### Tuning the mean nearest-neighbour distance of LiNbO3 (R-3) by biaxial strain in the (0001) plane

The question is at which biaxial strain in the (0001) plane the mean nearest-neighbour distance of LiNbO3 (R-3) reaches 1.9183 Å, within 0.0020 Å. I answer it with r2SCAN+D3(BJ) calculations in the unnamed code. The protocol allows runs at -2.4, -1.2, 0, +1.2 and +2.4 % and at no other settings.

Run 1 is at +2.4 %. It gives 1.9521 Å. The result so far is too high. Since stretching a crystal usually moves its atoms apart, I move to +1.2 %, which gives 1.9408 Å. The linear estimate from the last two runs is about −1.2 %. The closest setting is −1.2 %. It gives 1.9186 Å. This is within the tolerance, so I stop here.